We search 13 crystals that contain scandium for a density of 9.507 g/cm³, within 0.200 g/cm³. Candidates are calculated one by one with PET-OMat-S in UPET.

The candidates and their known mean atomic mass are as follows.

```
candidate	structure	mean atomic mass (u)
ScRu2	P6_3/mmc	82.37
ScAl3N4	P-43m	22.74
ScPb2SbO6	P4/mmm	67.71
YScBN3	Imm2	31.12
ScTl3C3	P6_3/mmc	99.16
ScGa3O6	Cm	35.01
ScGa3C3	P-6m2	41.45
LaScAl2O6	Fm-3m	33.38
ScAl2In3N6	P31m	43.95
Sc3GaN4	Pmmm	32.58
ScS	NiAs type	38.51
ScFe5Sn2C2	I4/mmm	58.56
ScTa	P-3m1	112.95
```

Earlier results for crystals that contain scandium link the two properties: a higher mean atomic mass usually means a higher density. We use this to choose.

1. We start with YScBN3, which gives 4.323 g/cm³.
2. The result falls short of the target, so a higher mean atomic mass is needed. ScTl3C3 has 99.16 u and gives 9.446 g/cm³.

This crystal fits. No further candidate is needed.